The task is to find, among 13 films that contain zinc, a crystal whose band gap is 2.43 eV within 0.09 eV. The calculations use PBEsol in GPAW. They are done one candidate at a time. The mean nearest-neighbour distance of every candidate is known from earlier calculations. Here they are.

```
candidate        crystal structure                     film  mean nearest-neighbour distance (Å)
Zn5Te4Se(100)                 Imm2                    4.2 Å                                2.484
MnZn2Au(110)                P4/mmm                    7.8 Å                                2.628
Zn4TeSe3(10-10)                  –  14 Å, Te at the surface                                2.439
ZnCu2(001)                    Cmcm                    9.2 Å                                2.519
ZnCdTeSe(11-20)                R3m                    8.6 Å                                2.500
ZnNiSn2(10-10)                   –   7 Å, Sn at the surface                                2.518
ZnCd3Se2S2(010)                 Cm                    4.1 Å                                2.381
Li3Zn2In4(0001)                  –   9 Å, Zn at the surface                                2.752
KZnBi(100)                  P4/nmm                    9.4 Å                                2.973
Zn2TeSe(11-20)                P3m1                    6.2 Å                                2.440
CaZn2Ge2(100)               P4/nmm                    4.2 Å                                2.628
MgZnPI(11-20)                 P3m1                    8.5 Å                                2.405
ZnCd2Te3(11-20)               P3m1                    9.0 Å                                2.677
```

Among films that contain zinc, a larger mean nearest-neighbour distance mostly goes with a smaller band gap. Earlier results show this. It guides which candidate to try next.

We start with ZnCdTeSe(11-20). The result is 1.50 eV.

The last result is too low. So the next candidate has a smaller mean nearest-neighbour distance: ZnCd3Se2S2(010), at 2.381 Å. It gives 2.37 eV.

This is the crystal we were looking for. Its result matches the target, 2.43 eV.